### Picking a crystal from crystals that contain niobium by its density of states near the Fermi level

Which of 11 crystals that contain niobium had a density of states near the Fermi level of 0.324 states/eV per atom, within 0.030 states/eV per atom? To find out, we calculated the density of states near the Fermi level of one candidate at a time, using TPSS in VASP 6.6.1. Before these calculations, the crystal structures had been relaxed with r2SCAN. We already had the mean atomic mass of all candidates, as shown in the table below.

| candidate | mean atomic mass (u) |
|---|---|
| NbVN2 (Pmm2) | 42.97 |
| NbMo (Imm2) | 94.43 |
| NbMo (R-3m) | 94.43 |
| TaNbMoC3 (P3m1) | 67.64 |
| Ba2NbSnO6 (I4/m) | 58.23 |
| CsSrNbWO6 (F-43m) | 59.33 |
| Ta2Nb3N5 (C2/m) | 71.07 |
| Nb3Ge (Pm-3n) | 87.84 |
| Sr2TiNbO6 (P4/mmm) | 41.20 |
| Ta2NbSi6 (C222) | 69.26 |
| TaNb3As2P2 (Cm) | 83.93 |

Among crystals that contain niobium, a higher mean atomic mass had mostly gone together with a higher density of states near the Fermi level in earlier results. This pattern helped us decide which candidate to try.

We started with Ba2NbSnO6. Its density of states near the Fermi level was 0.185 states/eV per atom. Too low. We moved to a crystal with a higher mean atomic mass and chose TaNbMoC3, at 67.64 u. Its result was 0.469 states/eV per atom. From a linear estimate through the last two points, the target lay near a mean atomic mass of 62.84 u. The nearest candidate left was CsSrNbWO6, with 59.33 u. Its result was 0.244 states/eV per atom. This search did not find a crystal, and it is worth seeing why it stopped. The results so far, read through the search rule, placed the wanted mean atomic mass between 59.33 u and 67.64 u, and no untried candidate lay in that range. The closest one was CsSrNbWO6, with 0.244 states/eV per atom. In total the search took three runs.